Screening crystals that contain tin for a target mean nearest-neighbour distance

Using optB88-vdW in SIESTA, we look for a crystal with a mean nearest-neighbour distance of 2.71 Å, within 0.02 Å, among 11 crystals that contain tin. The candidates are calculated one by one.

Each candidate comes with a known mean atomic mass, shown in this table.

| candidate | structure | mean atomic mass (u) |
|---|---|---|
| SnSeS | P2/m | 76.58 |
| CdGe2SnO5 | P3m1 | 50.71 |
| ZnSn3O4 | P4mm | 60.69 |
| SnC | P3m1 | 65.36 |
| GeSnP2 | I-42d | 63.32 |
| Ni2SnBi | P-3m1 | 111.27 |
| ZnGeSnO4 | Imma | 45.82 |
| BaSnO3 | cubic perovskite | 60.81 |
| LiMgPdSn | F-43m | 64.09 |
| CaTi2SnO6 | P4mm | 35.05 |
| MoSnS4 | P-6m2 | 57.15 |

Among crystals that contain tin, earlier results show the mean nearest-neighbour distance mostly rising with the mean atomic mass: a higher mean atomic mass usually means a larger mean nearest-neighbour distance. This guides the search.

1. For CaTi2SnO6, our first candidate, the calculation gives 1.99 Å.
2. Too low. Next is SnSeS, whose mean atomic mass is higher, at 76.58 u. Its result is 2.70 Å.

We are within the tolerance now, so the search stops here with this crystal after two runs.